Matching the volume per atom of Ni2PdPtSi4 (Pm) to a target by changing the strain along [010] under uniaxial stress

We search for the strain along [010] under uniaxial stress that brings the volume per atom of Ni2PdPtSi4 (Pm) to 13.478 Å³ ± 0.006 Å³. All runs use PBEsol in GPAW. The available settings are 0, +1.5, +3 and +4.5 %. No other settings can be run.

First run: 0 %, giving 13.404 Å³. So far the value is too low. We know that stretching a crystal usually gives it more volume. The search therefore moves to +3 % and obtains 13.475 Å³. This lies within the tolerance. The search stops here, after two runs.